We look for a minimum direct gap of 0.54 eV, within 0.10 eV, among 12 crystals of space group I-4m2. One crystal is calculated at a time. The method is r2SCAN+rVV10, and the program is VASP. The structures used here come from an earlier relaxation with PBEsol.

The mean atomic mass is already known for each candidate. It is listed below.

| candidate | mean atomic mass (u) |
|---|---|
| Mg5TeS4 | 37.7 |
| ZrSO | 46.4 |
| SiGe9 | 68.2 |
| Si4Ge5Sn | 59.4 |
| Ga5SbAs2P2 | 68.2 |
| Cd2PbS3 | 88.0 |
| In5SbAs2P2 | 90.8 |
| Al5SbAs2P2 | 46.8 |
| ZrHfC2O8 | 35.1 |
| Sc2GeTe2Se2 | 82.2 |
| LaNb2AgO7 | 49.5 |
| ZrTiO4 | 33.8 |

Earlier results for crystals of space group I-4m2 show a trend. Those with a higher mean atomic mass mostly have a smaller minimum direct gap. This trend guides the choice of candidates.

1. First, Mg5TeS4 is calculated. It gives 2.48 eV.
2. This is too high. So a crystal with a higher mean atomic mass is next: SiGe9, with 68.2 u. It gives 0.58 eV.

This matches the target of 0.54 eV within the tolerance. The search ends with this crystal.